The pressure at which Y2GaInS6 (P-6m2) has a band gap of 0.324 eV (tolerance 0.008 eV) is determined from a series of PBEsol calculations with GPAW 26.7.0. Calculations are available only at 0, 1.5, 3, 4.5 and 6 GPa.

At 0 GPa, the calculation yields 0.281 eV.

The value from the first run, taken at the outermost setting, was too low. This left one side of the range open, and 1.5 GPa was tried next, with the result 0.326 eV. This satisfies the tolerance for the target value 0.324 eV, and the search ends after two runs.